Which of 8 crystals that contain titanium has a degree of spin polarisation near the Fermi level of 63.86 %, within 3.00 %? The degree of spin polarisation near the Fermi level is calculated with PBEsol in Quantum ESPRESSO, one candidate at a time. Before these calculations, the structures had been relaxed with another method, PBE. Known in advance is the mean atomic mass of each candidate, as listed here:

```
candidate  structure  mean atomic mass (u)
Ca2TiCrO6     P4/mmm                    28
Sr2TiRuO6       I4/m                    42
TiAlCoNi        P4mm                    48
CsTiSeO         Pmm2                    69
ZrTiNbO6        P3m1                    36
La2TiFeO6     P4/mmm                    48
LaTiAl2O6     P4/mmm                    34
TiCoCu2         Pmmm                    58
```

To pick the next candidate, we use a trend seen in earlier results for crystals that contain titanium: a higher mean atomic mass mostly comes with a lower degree of spin polarisation near the Fermi level.

First, Ca2TiCrO6 is calculated, giving 99.60 %.

Too high. A higher mean atomic mass is needed, so Sr2TiRuO6 (42 u) is next, giving 63.67 %.

This crystal matches the target of 63.86 % within the tolerance, so it is the one we were looking for.